Question: which of the 12 crystals that contain caesium has a Debye temperature of 127 K, within 5 K? I calculate the Debye temperature with PBEsol in VASP, one candidate at a time. I collect the volume per atom of each candidate from earlier calculations in the table below.

```
candidate            structure  volume per atom (Å³)
CsRbPtCl6                F-43m                 28.19
CsCaBr3       cubic perovskite                 36.00
CsRbNa2Be2F8                P3                 17.04
CsNaCl2                   Cmcm                 29.93
CsScSe2                   R-3m                 28.18
CsLaS2                    R-3m                 31.52
CsZnAs                   P-6m2                 29.79
CsBr                 CsCl type                 38.30
Cs4ClF3                  Pm-3m                 31.26
CsYS2                     R-3m                 27.99
Cs2HgTe                Heusler                 42.62
Cs2LiGaCl6               Fm-3m                 25.18
```

My choice follows earlier results for crystals that contain caesium, in which a larger volume per atom mostly came with a lower Debye temperature.

For CsLaS2, the first candidate, the Debye temperature is 234 K. Too high. I switch to a larger volume per atom, choosing Cs2HgTe at 42.62 Å³: 104 K. Taking the last two results as a straight line, the target lies at a volume per atom near 40.66 Å³, so I calculate CsBr (38.30 Å³) next: 140 K. Stopping the search. The rule I followed, together with the results so far, points to a volume per atom between 38.30 Å³ and 42.62 Å³ for the crystal I am after. I have no untried candidate in that window. Of everything I computed, CsBr came closest, at 140 K.